Screening crystals that contain carbon by elastic constant C13

The task is to find which of 8 crystals that contain carbon comes to an elastic constant C13 of 45.83 GPa, allowing 4.00 GPa. The candidates are calculated with PET-OMat-S in UPET 0.3.1, one at a time.

For each candidate, the formation energy has been calculated before, and the values are given in the table below.

| candidate | structure | formation energy (eV/atom) |
|---|---|---|
| PtSnPb4C4 | P3m1 | 1.1109 |
| Zr2Si4Ge5C | P3m1 | 0.2672 |
| TiNb4CN4 | R3m | -1.0192 |
| Si2Ge3C | P3m1 | 0.3361 |
| MoSi2C3 | P6_3mc | 0.1035 |
| Zr2Ti2CN3 | R3m | -1.5460 |
| Zr3Al2W3C4 | P3m1 | -0.4525 |
| ZrCrCN | P4/mmm | -0.5921 |

Among crystals that contain carbon, the elastic constant C13 has mostly been found to decrease as the formation energy becomes higher in earlier results, so this helped decide which candidate to try next.

The search starts with Zr3Al2W3C4, which gives 136.69 GPa.

The value is too high. The next choice is therefore PtSnPb4C4, which has a higher formation energy of 1.1109 eV/atom, and its result is 46.13 GPa.

This result is close enough to the target of 45.83 GPa, so the search ends with this crystal after two runs.